This search asks which of 14 films with (010) faces has an electron affinity of 3.10 eV, within 0.10 eV. We calculate the electron affinity with PBEsol in VASP 6.6.1, one candidate at a time.

The table below shows the band gap of each candidate, as found in earlier calculations.

| candidate | crystal structure | film | band gap (eV) |
|---|---|---|---|
| AlGaIn2As3P(010) | Cm | 8.2 Å | 1.10 |
| SiGe(010) | Imm2 | 5.9 Å, H-capped | 1.32 |
| AlB3P2N2(010) | Cm | 4.6 Å | 0.32 |
| ScInCu2O4(010) | C2/m | 4.9 Å | 0.73 |
| Au2S3(010) | Fdd2 | 3.5 Å | 1.55 |
| Na3Ag2Cl5(010) | Immm | 8.3 Å | 2.04 |
| Ga4Sb3As(010) | Cm | 8.5 Å | 0.63 |
| Al4GaAsP4(010) | Cm | 7.8 Å | 1.20 |
| Ge2SnTe3(010) | Cm | 6.4 Å | 0.48 |
| AlGaInP3(010) | Imm2 | 5.9 Å | 0.33 |
| CaMgC2N4(010) | C2/m | 3.4 Å | 3.86 |
| GaInAsP(010) | Pm | 10.2 Å | 0.93 |
| BaH2(010) | Pnma | 4.1 Å | 2.58 |
| SiSnSeO3(010) | – | 9 Å, Se at the surface | 0.67 |

Earlier results for films with (010) faces show that those with a larger band gap mostly have a smaller electron affinity. This guides the choice among the candidates. First, we calculate AlGaInP3(010) and obtain 5.00 eV. The result exceeds the target. We pick Na3Ag2Cl5(010), with a larger band gap of 2.04 eV, and obtain 3.08 eV. This is the crystal the search looks for, so the search stops.